### Searching among crystals that contain selenium for a target effective hole mass

Which of these 10 crystals that contain selenium has an effective hole mass of 0.34 mₑ, within 0.03 mₑ? We calculate the effective hole mass with LDA in CP2K 2026.2, one candidate at a time. The crystal structures were relaxed beforehand with a different method, rev-vdW-DF2. The table below lists the minimum direct gap of each candidate, taken from earlier calculations.

| candidate | structure | minimum direct gap (eV) |
|---|---|---|
| ScGe2SbSe5 | P3m1 | 0.629 |
| Ge4Se3S | Pmc2_1 | 0.894 |
| MoTeSe | P6_3mc | 1.256 |
| MoTeSe | Pm | 0.828 |
| Sn2SeS | Pmn2_1 | 0.736 |
| Ge8Te4Se3S | Pm | 0.382 |
| Mo4Te7Se | Pm | 0.786 |
| Ge8TeSe4S3 | Pm | 0.657 |
| Ge7SnSe8 | Cm | 0.758 |
| MoSeS | P-6m2 | 0.782 |

For crystals that contain selenium, earlier results give a useful rule: the minimum direct gap and the effective hole mass mostly rise together, so a larger minimum direct gap points to a larger effective hole mass. We let this guide the search.

We start with Sn2SeS. Its effective hole mass is 0.24 mₑ.

That is too low, so we turn to a crystal with a larger minimum direct gap: Mo4Te7Se, with 0.786 eV. It gives 1.50 mₑ.

Since we are above the target, we move to a smaller minimum direct gap. The candidate is Ge7SnSe8 (0.758 eV), and it gives 0.34 mₑ.

This crystal meets the target of 0.34 mₑ within the tolerance, so it is the one we were looking for. The search took three runs.